The question is at which shear strain between [110] and [001] the Fermi velocity of CoSi2 (fluorite) equals 7.245 ×10⁵ m/s, to within 0.020 ×10⁵ m/s. It is answered by AM05 calculations carried out in Elk. The geometries are those obtained from an earlier relaxation with r2SCAN. Runs are available only at the following settings: 0, +2.25, +4.5 and +6.75 %.

Run 1, at 0 %: 7.506 ×10⁵ m/s. Run 1 was made at an extreme setting, and its result was too high. The search therefore continues on one side only, with +4.5 %. Result: 7.238 ×10⁵ m/s. This meets the target within the tolerance, which concludes the search.